### Which of the cadmium-doped crystals has the wanted change in volume per atom

I search 13 cadmium-doped crystals for a change in volume per atom of 2.91 %, within 0.10 %. Each candidate gets its own MACE-MPA-0 calculation in MACE 0.3.16. We already have the distance to the site's neighbours for every candidate from earlier calculations. They are:

| candidate | crystal structure | defect | mean distance to neighbours (Å) |
|---|---|---|---|
| NaCuSe | P4/nmm | Cd-doped, cell of 24 atoms | 2.691 |
| ScAlN2 | P-3m1 | Cd-doped, cell of 48 atoms | 2.286 |
| MgB2 | P6/mmm | Cd-doped, cell of 24 atoms | 2.545 |
| NbAlWC | P6_3mc | Cd-doped, cell of 32 atoms | 2.980 |
| Pt | fcc | Cd-doped, cell of 27 atoms | 2.816 |
| Al2Cu | I4/mcm | Cd-doped, cell of 24 atoms | 3.000 |
| TiAl | P4/mmm | Cd-doped, cell of 32 atoms | 2.889 |
| AuSn | NiAs type | Cd-doped, cell of 32 atoms | 2.913 |
| Al3NiPtRh | P4mm | Cd-doped, cell of 24 atoms | 2.865 |
| Al2GaP2N | P3m1 | Cd-doped, cell of 24 atoms | 2.445 |
| Al | hcp | Cd-doped, cell of 48 atoms | 2.923 |
| AlGa2As3 | Cm | Cd-doped, cell of 24 atoms | 2.625 |
| MgNiH2 | P4/mmm | Cd-doped, +1% biaxial strain in the (001) plane, cell of 32 atoms | 2.598 |

Among cadmium-doped crystals, a larger distance to the site's neighbours mostly goes with a smaller change in volume per atom, according to earlier results. That guides which candidate I try.

1. Cd-doped AuSn goes first, at −0.35 %.
2. Too low, so I move to a smaller distance to the site's neighbours. Cd-doped ScAlN2 has 2.286 Å and comes out at 2.90 %.

Cd-doped ScAlN2 meets the target with 2.90 %, after two runs.